Finding the right biaxial strain in the (0001) plane for the strain normal to the plane of Ti3GeC2 (P6_3/mmc)

For Ti3GeC2 (P6_3/mmc), we want a strain normal to the plane of 0.949 % (within 0.100 %) and ask which biaxial strain in the (0001) plane gives it. Calculations with PET-OMAD-S in UPET were used to find out. Our choice was restricted to the settings we could actually run, which were -1.6, -0.8, +0.8 and +1.6 %.

We started at +1.6 % and got -0.945 %. Since a crystal that is stretched in a plane usually gets thinner across it and our value was too low, it made sense to try -0.8 % next. That run gave 0.479 %. From a straight line through the last two runs we expect the target at about -1.59 %. The nearest setting is -1.6 %, giving 0.961 %. That is within the tolerance, so the search stops here.